The aim is the biaxial strain in the (110) plane giving ZrC (rock salt) a mean nearest-neighbour distance of 2.371 Å, within 0.001 Å, found by PET-MAD-S 1.6 calculations in UPET 0.3.1. The runs are restricted to 0, +0.8, +1.6 and +2.4 %.

The first run, at 0 %, gives 2.362 Å. It is known that stretching a crystal usually moves its atoms apart. As the value obtained so far is too low, +0.8 % is chosen next and yields 2.366 Å. A linear estimate places the target at about +1.80 %. The run at the nearest setting, +1.6 %, yields 2.371 Å. The result matches the target of 2.371 Å within the tolerance, so the search ends after three runs.